At which pressure does the lattice parameter b of NiPdGe2 (P2_1/m) reach 3.450 Å, within 0.007 Å? We answer this with calculations using PBEsol in the unnamed plane-wave code. Runs are available at 0, 3, 6 and 12 GPa and at no other settings.

Starting at 0 GPa, the calculation returns 3.507 Å. The value so far is too high. We know that pressure usually shortens the lattice parameters, so the next setting to try is 6 GPa. It gives 3.463 Å. We moved in the right direction, just not far enough. At 12 GPa we get 3.426 Å. No setting reaches the target within the tolerance. The target of 3.450 Å lies between the results for the neighbouring settings 6 GPa and 12 GPa, but neither result is close enough. The closest is 6 GPa, with 3.463 Å. A straight line between the two results reaches the target at about 8.1 GPa.

The runs described so far are summarised below, in the order in which they were done.

| pressure (GPa) | b (Å) |
|---|---|
| 0 | 3.507 |
| 6 | 3.463 |
| 12 | 3.426 |